Which of the films with (11-20) faces comes closest to the wanted electron affinity

Candidates from a set of 11 films with (11-20) faces are calculated in turn, with vdW-DF-cx in SIESTA 5.4.2, until one has an electron affinity within 0.100 eV of 4.169 eV. Prior to the calculations, each structure was relaxed using PBE.

Values of the band gap from earlier calculations are given below for all candidates.

| candidate | crystal structure | film | band gap (eV) |
|---|---|---|---|
| Al3In2N5(11-20) | – | 8 Å, In at the surface | 0.962 |
| BaSrO2(11-20) | R-3m | 9.6 Å | 1.726 |
| Ga3AsP2(11-20) | P3m1 | 3.9 Å | 1.891 |
| ZnSiN2(11-20) | R3m | 7.6 Å | 1.253 |
| Al3Ga2N5(11-20) | – | 8 Å, Ga at the surface | 2.358 |
| MgZn2Te3(11-20) | P3m1 | 8.9 Å | 2.184 |
| CdHgSeS(11-20) | P3m1 | 6.5 Å | 1.659 |
| Zn2CdHgS4(11-20) | P3m1 | 10.0 Å | 1.671 |
| InCuO2(11-20) | R-3m | 6.7 Å | 0.314 |
| CsRbICl(11-20) | R3m | 7.7 Å | 3.585 |
| AlN(11-20) | wurtzite | 7.8 Å | 2.747 |

Among films with (11-20) faces, a larger band gap has mostly gone with a smaller electron affinity in earlier results. The choice of candidates follows this.

The calculation for Al3Ga2N5(11-20), the first candidate, yields 3.578 eV.

To raise the value, a candidate with a smaller band gap is taken: Ga3AsP2(11-20), at 1.891 eV. The result is 3.476 eV.

The rule of thumb fails for Ga3AsP2(11-20), whose result moved away from the target. The band gap is therefore only a partial guide, and the search continues. To raise the value, a candidate with a smaller band gap is taken: ZnSiN2(11-20), at 1.253 eV. The result is 4.213 eV.

This is the crystal sought. The search ends after three runs.